## Finding the biaxial strain in the (10-10) plane at which Si5PbC6 (P3m1) has the desired mean nearest-neighbour distance

At what biaxial strain in the (10-10) plane does the mean nearest-neighbour distance of Si5PbC6 (P3m1) reach 1.8821 Å, within 0.0020 Å? This is determined by calculations with PBEsol in VASP 6.6.1. Calculations are possible at -1.6, -0.8, 0, +0.8 and +1.6 % and at no other settings.

The first run, at 0 %, gives 1.9032 Å.

The value obtained is too high. Physically, stretching a crystal usually moves its atoms apart. The search accordingly proceeds to -1.6 %, with a result of 1.8822 Å. This value meets the tolerance, and no further runs are needed.